Crystals with the rock-salt structure screened for a target density

Which of 12 crystals with the rock-salt structure has a density of 3.9 g/cm³, to within 0.4 g/cm³? Candidates are calculated one after another with LDA in the unnamed code.

The following table lists the candidates together with their mean atomic mass, which is already known.

| candidate | mean atomic mass (u) |
|---|---|
| PtSb | 158.42 |
| LiH | 3.97 |
| ZnS | 48.72 |
| CuI | 95.22 |
| CdS | 72.23 |
| LaS | 85.48 |
| LuN | 94.49 |
| BP | 20.89 |
| LaSb | 130.34 |
| AlCo | 42.96 |
| HgS | 116.33 |
| NaI | 74.95 |

Among crystals with the rock-salt structure, earlier results indicate that a higher mean atomic mass mostly goes with a higher density. The choice of candidates follows this trend. The initial calculation, for ZnS, returns 5.3 g/cm³. Too high, so BP is tried next, with a lower mean atomic mass of 20.89 u. Its result is 3.6 g/cm³. The deviation from the target is within the tolerance, which identifies this crystal as the one sought.